This search looks for the biaxial strain in its plane at which the mean nearest-neighbour distance of ZnSnBr6 (single layer) hits 2.6711 Å to within 0.0010 Å, using RPBE+D3 as implemented in VASP. Runs are possible only at 0, +1, +2 and +4 %.

At 0 % the result is 2.6604 Å. Our last value was too low, and since stretching a crystal usually moves its atoms apart, we know where to look next. The run at +1 % gives 2.6659 Å. The linear estimate from the two latest results is about +1.9 %. At +2 %, the nearest available setting, the result is 2.6714 Å. That is close enough to 2.6711 Å to count, so the search ends after three runs.